This entry tracks the search for the biaxial strain in the (100) plane that brings the volume per atom of In12CuAg2Au (Pmm2) to 25.358 Å³, within 0.030 Å³, using PET-OMat-S calculations in UPET. Keep in mind that results exist only at -1.6, -0.8, 0, +0.8 and +1.6 %.

We start at 0 %, which gives 25.504 Å³.

So far the result is too high. We know that stretching a crystal usually gives it more volume, so the search moves to -1.6 %. That run gives 25.192 Å³.

A straight line through the last two runs reaches the target at about -0.75 %. The nearest available setting is -0.8 %, which gives 25.350 Å³.

It is within the tolerance, so the search is done after three runs.